We have 10 crystals of space group P4mm and want the one whose Young's modulus is 208.9 GPa, within 4.0 GPa. Each candidate gets its own PET-OMat-S calculation in UPET 0.3.1, one after another. Earlier calculations provide the volume per atom for all of the candidates, collected in this table:

| candidate | volume per atom (Å³) |
|---|---|
| MnCo2Pt | 12.7 |
| TaCuRhRu | 14.5 |
| Nb2CuRu | 15.7 |
| PdPtSiGe | 15.6 |
| Al3PtRhRu | 13.9 |
| Fe2Co3Pt3 | 13.0 |
| TaAlRhRu | 14.8 |
| TiVMnNi | 12.7 |
| TiAlCoCu | 13.1 |
| YSc4InN6 | 12.4 |

Among earlier results for crystals of space group P4mm, those with a larger volume per atom mostly have a lower Young's modulus, so that is what guides the choice here.

Beginning with YSc4InN6, we get a Young's modulus of 289.3 GPa.

The result is too high, so a crystal with a larger volume per atom comes next: TaCuRhRu, with a volume per atom of 14.5 Å³. It gives 211.4 GPa.

With that result, close to 208.9 GPa, this crystal is the one the search was looking for.